For TaNbN2 (Pmm2), I look for the share of N replaced by C at which the lattice parameter a comes to 2.8472 Å, within 0.0005 Å, using LDA in VASP 6.6.1. I can run the calculations at 0, 6.25, 12.5 and 25 % and at no other settings.

The first run, at 25 %, gives 2.8404 Å.
A value below the target came from the very first run, which used an extreme setting. Only the settings on the opposite side are left, and 12.5 % is tried next, giving 2.8445 Å.
A straight line through the last two runs reaches the target at about 4.3 %. The nearest setting available is 6.25 %, and it gives 2.8470 Å.
It falls within the tolerance, which ends the search after three runs.